### Exercise: finding a target formation energy among crystals of space group P6_3/mcm

Which of 11 crystals of space group P6_3/mcm has a formation energy of -0.96 eV/atom, to within 0.03 eV/atom? The formation energy is calculated for one candidate at a time, with LDA in GPAW 26.7.0.

We already know the mean atomic mass of all the candidates. The values are listed below.

```
candidate  mean atomic mass (u)
Ta3PbS6                   94.24
Hf3Ga3Mo2                117.07
Hf3Ta2Ga3                138.32
Y2Si3O9                   29.00
Zr5Si3                    67.55
Nb5Si3                    68.60
Ti5Si3                    40.45
Ta3SnS6                   85.39
Hf5Si3                   122.09
Ta3MnS6                   79.01
Zr5Sb3As                  99.59
```

In earlier results for crystals of space group P6_3/mcm, crystals with a higher mean atomic mass have usually had a higher formation energy. The search makes use of this trend. The search begins with Ta3MnS6, for which the result is -1.26 eV/atom. Too low. A higher mean atomic mass should help, so Ta3PbS6 is next, with a mean atomic mass of 94.24 u. It gives -1.23 eV/atom. Since the value is too low, we try Hf3Ga3Mo2, whose mean atomic mass is higher at 117.07 u. The result is -0.45 eV/atom. A linear estimate from the last two results suggests a mean atomic mass of about 102.14 u. Among those left, Zr5Sb3As is nearest, with 99.59 u. Its result is -0.96 eV/atom. This crystal meets the requirement, so no further candidates need to be checked.